Finding a crystal with a set band gap among crystals with the zinc-blende structure

The target is a band gap of 0.357 eV, within 0.050 eV. The candidates are 8 crystals with the zinc-blende structure. Each run uses WC+SOC in GPAW on one candidate. Atomic positions and cells were relaxed beforehand with PBEsol. The candidates and their known mean atomic mass are listed below.

```
candidate  mean atomic mass (u)
MoC                       53.98
TiC                       29.94
TaGe                     126.79
GaN                       41.87
SiC                       20.05
SnC                       65.36
TaC                       96.48
SiGe                      50.36
```

Within crystals with the zinc-blende structure, the band gap is mostly smaller where the mean atomic mass is higher. This rule from earlier results directs the search. The first run is for MoC. It gives 0.000 eV. Too low a value calls for a lower mean atomic mass. The next candidate is TiC, at 29.94 u. The result is 0.345 eV. The target of 0.357 eV is reached within the tolerance. This crystal is the answer, found after two runs.